# Finding the pressure that gives Ti2PdPtSi4 (Pm) a chosen mean nearest-neighbour distance

We want the pressure at which Ti2PdPtSi4 (Pm) has a mean nearest-neighbour distance of 2.414 Å. A deviation of up to 0.002 Å is acceptable. The calculations use r2SCAN in VASP 6.6.1. Only the settings 0, 2.5, 5, 7.5 and 10 GPa are open to us.

At 2.5 GPa, the first run yields 2.424 Å.

At this point the value is too high. A known fact helps here: pressure usually brings the atoms closer together. It points the search toward 7.5 GPa. The value for 7.5 GPa is 2.405 Å.

Fitting a straight line to the last two runs gives about 5.1 GPa. So the next run is at 5 GPa. It gives 2.414 Å.

This falls within the tolerance. No further runs are needed.